The task is to find which of 14 crystals that contain indium has a band gap of 2.24 eV, within 0.20 eV. The band gap is calculated with HSE06 in VASP, one candidate at a time. The crystal structures had been relaxed beforehand with another method, r2SCAN.

The mean atomic mass is already known for all candidates. It is listed in the following table.

```
candidate,mean atomic mass (u)
AlIn2Sb2As (I-4m2),95.84
AlGa2In2P5 (C2),55.09
Al7InN8 (P-3m1),25.98
KHf2InO6 (P4/mmm),60.69
YSc2In2N5 (I4mm),47.85
Ga2In3As5 (C2),85.85
Al3GaIn2N6 (P3m1),38.70
Na3InF6 (Fm-3m),29.78
AlGaInP3 (Imm2),50.74
YSc3In2N6 (Amm2),44.79
GaInAs2 (P4/mmm),83.60
In2BiAs (I-42d),128.39
InF (rock salt),66.91
Ga5InAs6 (P3m1),76.08
```

Among crystals that contain indium, a higher mean atomic mass has mostly gone together with a smaller band gap in earlier results, and the search makes use of this.

For InF, the first candidate, the calculation gives a band gap of 1.57 eV.

This is too low, so the next candidate should have a lower mean atomic mass: AlGa2In2P5, with a mean atomic mass of 55.09 u. It gives 2.18 eV.

AlGa2In2P5 meets the target with 2.18 eV, after two runs.